Screening crystals of space group P-43m for isotopically pure lattice thermal conductivity at 300 K

Among 15 crystals of space group P-43m, one with an isotopically pure lattice thermal conductivity at 300 K of 81.43 W/(m K), to within 3.00 W/(m K), is sought. Each candidate is calculated in turn with PET-OMAD-S in UPET. Below is the Debye temperature of each candidate, taken from earlier calculations.

| candidate | elastic Debye temperature (K) |
|---|---|
| MgBe3Se4 | 366.4 |
| Cd4Te3S | 157.2 |
| Be4Te3S | 362.6 |
| GaIn3P4 | 302.9 |
| AlB3N4 | 1401.5 |
| Cd4Se3S | 181.8 |
| Zn4Se3O | 294.9 |
| AlB3As4 | 510.5 |
| Si4GeC3 | 760.9 |
| Cd4TeS3 | 195.4 |
| Al3BAs4 | 395.6 |
| TaCu3Se4 | 214.4 |
| ZnHg3Te4 | 142.1 |
| Be4TeS3 | 517.2 |
| Ga3InAs4 | 282.1 |

For crystals of space group P-43m, earlier results link the Debye temperature to the isotopically pure lattice thermal conductivity at 300 K: where the Debye temperature is higher, the isotopically pure lattice thermal conductivity at 300 K is mostly higher. The choice of candidates follows this.

Ga3InAs4 comes first and gives an isotopically pure lattice thermal conductivity at 300 K of 16.86 W/(m K). This is too low, so a crystal with a higher Debye temperature is next: Be4TeS3, at 517.2 K. It gives 53.41 W/(m K). A straight line through the last two results puts the target at a Debye temperature of about 697.4 K. Si4GeC3 comes nearest among those left, at 760.9 K, and gives 82.71 W/(m K). The search ends with this crystal, which meets the target of 81.43 W/(m K) after three runs.